**Finding the biaxial strain in the (0001) plane that gives Pt6RhIr (P-6m2) the wanted density of states near the Fermi level**

Question: which biaxial strain in the (0001) plane brings the density of states near the Fermi level of Pt6RhIr (P-6m2) to 1.76 states/eV per atom, within 0.02 states/eV per atom? We use PBE calculations in SIESTA to find out. The structures used here come from an earlier relaxation with r2SCAN, which is another method. Only the settings -3.6, -2.4, -1.2 and 0 % can be used for the runs.

At -2.4 %, the first run gives 1.64 states/eV per atom. The value is too low. We do not yet know the direction. A second run at 0 % gives 1.86 states/eV per atom. We draw a straight line through the last two results. It meets the target at about -1.1 %. We run at -1.2 %, the closest setting we have, and get 1.75 states/eV per atom. This lies within the tolerance. The search took three runs.

The next table shows every run described above, in order.

```
strain (%)  DOS within 0.2 eV of the Fermi level (states/eV per atom)
-2.4                                                             1.64
0                                                                1.86
-1.2                                                             1.75
```